At which biaxial strain in the (100) plane does BaSrO4 (Cmmm) attain a density of 5.20 g/cm³ (tolerance 0.01 g/cm³)? This is addressed with r2SCAN calculations performed in the unnamed code. Calculations are available only at the following settings: -1, -0.5, 0, +0.5 and +1 %.

An initial run at -0.5 % gives 5.24 g/cm³. It is known that stretching a crystal usually lowers its density. As the value so far is too high, the search moves to +0.5 %, which gives 5.17 g/cm³. The linear estimate is +0.07 %. The nearest setting, 0 %, is calculated next and gives 5.20 g/cm³. This lies within the tolerance, and the search ends.

The complete run sequence, in order of execution, is given below.

| strain (%) | density (g/cm³) |
|---|---|
| -0.5 | 5.24 |
| 0.5 | 5.17 |
| 0 | 5.20 |